ZrN (rock salt): determination of the strain along [110] under uniaxial stress that yields a target Fermi velocity

The target is a Fermi velocity of 10.41 ×10⁵ m/s for ZrN (rock salt), with an accepted deviation of 0.01 ×10⁵ m/s. The required strain along [110] under uniaxial stress is found from a series of r2SCAN calculations in the unnamed plane-wave code. The available settings are limited to 0, +0.5, +1 and +1.5 %, and no runs are possible at other values.

The search is started at 0 %, where 10.47 ×10⁵ m/s is found. With the first run made at a limit of the range and its value too high, settings on only one side are left for consideration. +0.5 % is selected next. The result is 10.42 ×10⁵ m/s. This result is accepted as within the tolerance, and the search is concluded.